### Screening crystals that contain aluminium for a given density

We searched 11 crystals that contain aluminium for a density of 4.388 g/cm³ within 0.300 g/cm³, calculating one candidate at a time with PBEsol in GPAW 26.7.0.

Known values of the mean atomic mass for the candidates:

| candidate | structure | mean atomic mass (u) |
|---|---|---|
| CsAlS2 | C2/c | 56.00 |
| Al6Co2Ni | P-3m1 | 37.61 |
| Al2Cu2Au3Pd2 | P3m1 | 109.42 |
| AlW3 | R-3m | 144.63 |
| Nb3Al | R-3m | 76.43 |
| AlIn3Sb4 | Pmm2 | 107.31 |
| Sc2AlSb3 | P-6m2 | 80.36 |
| Al2GaInSbAs3 | Pm | 73.13 |
| AlCuS2 | I-42d | 38.66 |
| YAlInN3 | P4mm | 45.45 |
| LuYAl2O6 | P-3m1 | 41.38 |

For crystals that contain aluminium, earlier results mostly pair a higher mean atomic mass with a higher density, and this guides the search.

1. First up is Nb3Al: 7.471 g/cm³.
2. Too high. Next is YAlInN3, with the lower mean atomic mass of 45.45 u, giving 6.274 g/cm³.
3. Since the value is too high, we pick Al6Co2Ni with its lower mean atomic mass (37.61 u) and obtain 4.207 g/cm³.

That matches 4.388 g/cm³ within tolerance, and this crystal is the one looked for, found after three runs.